Search for a target change in volume per atom among bismuth-doped crystals

The aim was to find which of 11 bismuth-doped crystals has a change in volume per atom of 0.940 %, within 0.200 %. Candidates were calculated one after another using PBE in CP2K. Earlier calculations provide the distance to the site's neighbours for every candidate. These values are given in the following table.

| candidate | crystal structure | defect | mean distance to neighbours (Å) |
|---|---|---|---|
| Sr3SbN | Pm-3m | Bi-doped, cell of 35 atoms | 3.725 |
| SnPb3Te3Se | P4/mmm | Bi-doped, cell of 32 atoms | 3.240 |
| RuTe2 | Pa-3 | Bi-doped, cell of 24 atoms | 2.805 |
| MgZnO2 | P4/mmm | Bi-doped, +3% biaxial strain in the (001) plane, cell of 32 atoms | 2.355 |
| SiGe3 | R3m | Bi-doped, cell of 28 atoms | 2.748 |
| Si4Ge5Sn | Cm | Bi-doped, cell of 30 atoms | 2.763 |
| SnSeS | Imma | Bi-doped, cell of 24 atoms | 2.826 |
| Pb5Se3S2 | C2/m | Bi-doped, cell of 30 atoms | 2.967 |
| SnPb2O4 | P4_2/mbc | Bi-doped, cell of 28 atoms | 2.288 |
| GeO2 | P4_2/mnm | Bi-doped, cell of 24 atoms | 2.163 |
| CaZn2Sb2 | P-3m1 | Bi-doped, cell of 30 atoms | 3.233 |

Earlier results for bismuth-doped crystals show that those with a larger distance to the site's neighbours mostly have a smaller change in volume per atom. This trend guides the choice of candidates. For the first candidate, Bi-doped Si4Ge5Sn, the change in volume per atom came out as 2.828 %. Since the value was above the target, we chose a crystal with a larger distance to the site's neighbours. The choice was Bi-doped CaZn2Sb2, at 3.233 Å, which gave 0.913 %. It is therefore the crystal that was looked for. The search required two runs.